Finding the strain along [100] under uniaxial stress at which Zn2GeSnN4 (Pc) reaches a target uniaxial stress

Target: a uniaxial stress of -5.387 GPa for Zn2GeSnN4 (Pc), within 0.500 GPa. Setting to vary: strain along [100] under uniaxial stress. Each value is calculated with PET-OMat-S in UPET. The setting is limited to a fixed set. It can take -2, -1, +1 and +2 %, and nothing in between.

We start at +1 %. The result is 2.532 GPa. We try -1 % next, because the value is too high and more stretching needs more tensile stress. The run gives -2.581 GPa. The last two runs define a straight line. It meets the target at roughly -2.1 %. At -2 %, the nearest setting, we get -5.118 GPa. The result lies within the tolerance, so the search is over.